## Finding the strain along [110] under uniaxial stress at which LiH (rock salt) reaches a chosen volume per atom

The question here is at which strain along [110] under uniaxial stress the volume per atom of LiH (rock salt) reaches 8.236 Å³, within 0.020 Å³. Calculations with r2SCAN in the unnamed plane-wave code answer it. Since the calculations can only be done at -3, -1.5, 0, +1.5 and +3 %, the question really comes down to which of these settings gets closest.

A first run at 0 % gives 8.030 Å³.

The current result is too low, and stretching a crystal usually gives it more volume. Putting those two together, the next setting to try was +3 %. It gave 8.245 Å³.

This one is on target. With +3 %, the value comes out at 8.245 Å³, after two runs in total.

To hit 8.236 Å³ exactly, interpolation between the runs suggests a setting near +2.87 %.